The volume per atom of TaGaCu4O8 (I-4m2) as a function of pressure: locating a target value

Using PET-OMat-S in UPET 0.3.1, we search for the pressure at which the volume per atom of TaGaCu4O8 (I-4m2) equals 11.024 Å³, give or take 0.040 Å³. Calculations are available only at 0, 2, 4, 6 and 8 GPa, so the answer has to be one of these settings.

The search opens with a run at 0 GPa, which gives 12.143 Å³. At present the result is too high. We know that pressure lowers the volume per atom, and this points towards 2 GPa. That setting gives 11.641 Å³. Fitting a straight line to the last two runs puts the target at about 4.5 GPa. We take 4 GPa, as close as we can get, and find 11.325 Å³. Drawing a straight line through the last two results, we expect the target near 5.9 GPa. We therefore run at 6 GPa, the closest available setting, and obtain 11.091 Å³. Moving in the same direction again, to 8 GPa, gives 10.910 Å³. The target of 11.024 Å³ lies between the results for 6 GPa and 8 GPa, which are neighbouring settings, but neither result is within the tolerance. The closer of the two is 6 GPa, at 11.091 Å³. A straight line between them would reach the target at about 6.7 GPa.